Films that contain gallium: screening by work function

This section searches 9 films that contain gallium for one whose work function is 2.116 eV, within 0.070 eV. Each candidate is calculated separately with PBEsol in GPAW 26.7.0.

The table below lists the mean nearest-neighbour distance of each candidate as obtained in earlier calculations.

| candidate | crystal structure | film | mean nearest-neighbour distance (Å) |
|---|---|---|---|
| Zr5Al6Ga9(100) | – | 10 Å, Al at the surface | 2.732 |
| GaFe2Co3(110) | P4/mmm | 4.0 Å | 2.346 |
| Ga2Au(111) | antifluorite | 10.5 Å | 2.636 |
| AlGaNiRu(110) | P4mm | 6.3 Å | 2.493 |
| LiGaAg2(110) | Heusler | 8.8 Å | 2.676 |
| Li3Ga2(10-11) | R-3m | 10.9 Å | 2.663 |
| TaGa3(100) | I4/mmm | 3.8 Å | 2.602 |
| Ca2GaSn(010) | Amm2 | 4.5 Å | 2.834 |
| Al2Ga(100) | C2/m | 7.0 Å | 2.822 |

Earlier results for films that contain gallium show that a larger mean nearest-neighbour distance mostly goes with a smaller work function. This tendency guided the choice of candidates.

The first calculation, for Li3Ga2(10-11), yields a work function of 3.072 eV. Since the result is too high, Ca2GaSn(010) is chosen next for its larger mean nearest-neighbour distance of 2.834 Å. Its calculated value is 2.138 eV. As the result lies within the tolerance, the search ended with this crystal.